Progress on adjusting pressure to bring the mean nearest-neighbour distance of Si2N2O (Cmc2_1) to a target value

We want to find the pressure at which the mean nearest-neighbour distance of Si2N2O (Cmc2_1) comes to 1.668 Å, to within 0.002 Å, using PBEsol calculations in VASP. Only the settings 0, 5, 10 and 20 GPa are available for runs.

At 0 GPa, the starting point, the result is 1.671 Å.
Our current value was too high. Physics helps here: pressure usually brings the atoms closer together. That fixes the side of the next setting, 10 GPa, and the run there gave 1.658 Å.
The target is now bracketed by 0 GPa and 10 GPa. A run at 5 GPa, in between, gives 1.663 Å.
Settings 0 GPa and 5 GPa sit next to each other and their results enclose the target of 1.668 Å. Neither is close enough to count. The nearer one is 0 GPa, which gave 1.671 Å. Drawing a straight line between the two results, the target would be met at roughly 1.9 GPa.